For In2AgAu (P3m1), we look for the pressure that brings the mean nearest-neighbour distance to 2.859 Å, within 0.001 Å. The runs are done with PBEsol in VASP. Runs can only be done at 1, 2, 3 and 4 GPa. Nothing in between is available.

Starting at 2 GPa, the calculation returns 2.864 Å.

We know that pressure usually brings the atoms closer together. With the value so far too high, the next setting to try is 4 GPa. It gives 2.853 Å.

A straight line through the last two runs reaches the target at about 2.9 GPa. The nearest available setting is 3 GPa, which gives 2.859 Å.

This meets the tolerance, which ends the search after three runs.